The longitudinal speed of sound of crystals that contain magnesium and the search for a target value

The task is to find, among 15 crystals that contain magnesium, a crystal with a longitudinal speed of sound of 7.42 km/s within 0.20 km/s. We calculate one candidate after another with PBE, using VASP 6.6.1.

We already know the mean atomic mass of all candidates, as the following table shows.

\begin{tabular}{lrr}
\hline
candidate & structure & mean atomic mass (u) \\
\hline
MgTe & zinc blende & 75.95 \\
Mg4CdS5 & R3m & 36.99 \\
Mg2SeS & P-4m2 & 39.91 \\
Mg3SeO2 & P-3m1 & 30.65 \\
MgAuSn & half-Heusler & 113.33 \\
MgTe2 & Pa-3 & 93.17 \\
Mg4Te2SeS & P3m1 & 57.93 \\
MgCuSb & half-Heusler & 69.87 \\
Mg2TiGeO6 & R3 & 26.51 \\
MgSe & rock salt & 51.64 \\
MgZn2Hg3S6 & P3m1 & 79.10 \\
Mg3SbAs & C2/m & 53.92 \\
Mg3Se2S & P3m1 & 43.82 \\
Mg3Sb2 & P-3m1 & 63.29 \\
SrMgC2O6 & Pmc2\_1 & 23.19 \\
\hline
\end{tabular}

Earlier results for crystals that contain magnesium show that those with a higher mean atomic mass mostly have a lower longitudinal speed of sound. I use this to guide the choice. Our first calculation treats MgZn2Hg3S6 and gives a longitudinal speed of sound of 3.85 km/s. To raise the result, we look for a crystal with a lower mean atomic mass. Mg2TiGeO6, at 26.51 u, gives 8.07 km/s. A linear estimate from the last two results points to a mean atomic mass of about 34.61 u. Mg4CdS5 comes closest among those left, with 36.99 u, and gives 5.58 km/s. A straight line through the last two results places the target at a mean atomic mass of about 29.25 u. Of the remaining candidates, Mg3SeO2 comes closest (30.65 u), and it gives 6.47 km/s. For the target of 7.42 km/s, the rule and the results so far narrow the mean atomic mass to the range between 26.51 u and 30.65 u. None of the remaining candidates lies in that range, so the search finds no crystal. Mg2TiGeO6's value of 8.07 km/s is the closest I obtain.